# Target density: candidates among crystals of space group R3

Using VASP with PBE, we calculate the density of 11 crystals of space group R3 one by one until one comes to 6.484 g/cm³, within 0.200 g/cm³.

The mean atomic masses of the candidates, known in advance, are:

<table>
<tr><th>candidate</th><th>mean atomic mass (u)</th></tr>
<tr><td>LuAlGa2S6</td><td>53</td></tr>
<tr><td>CaZnSn2O6</td><td>44</td></tr>
<tr><td>Ru4Ge3Pb</td><td>104</td></tr>
<tr><td>TiNi4Si3</td><td>46</td></tr>
<tr><td>La3ScO6</td><td>56</td></tr>
<tr><td>LaSc3O6</td><td>37</td></tr>
<tr><td>PdPt3BiSb7</td><td>146</td></tr>
<tr><td>La5YO9</td><td>62</td></tr>
<tr><td>LuY3O6</td><td>54</td></tr>
<tr><td>AlIn2N3</td><td>50</td></tr>
<tr><td>TaNbMoP3</td><td>77</td></tr>
</table>

The choice is guided by earlier results for crystals of space group R3: where the mean atomic mass is higher, the density is mostly higher as well. First, LuAlGa2S6: the result is 4.472 g/cm³. The result falls short of the target. We move to a higher mean atomic mass and take TaNbMoP3 (77 u), which yields 8.271 g/cm³. The straight line through the last two results reaches the target at a mean atomic mass of about 66 u. Next is La5YO9, whose mean atomic mass of 62 u is nearest, and the result is 6.363 g/cm³. This crystal falls within the tolerance and is therefore the match. The search took three runs.